The task is set for KNO3 (R3m). At which pressure does its volume per atom come to 12.8 Å³, within 0.2 Å³? Calculations with PBEsol in VASP are used to answer this. Calculations can be carried out at 0, 4, 8 and 16 GPa, and at no other settings.

The search is started at 8 GPa. The result is 11.6 Å³.

4 GPa is chosen next. The reason is that the current value is too low and pressure lowers the volume per atom. The run at 4 GPa gives 12.7 Å³. This is within the tolerance, and the search ends.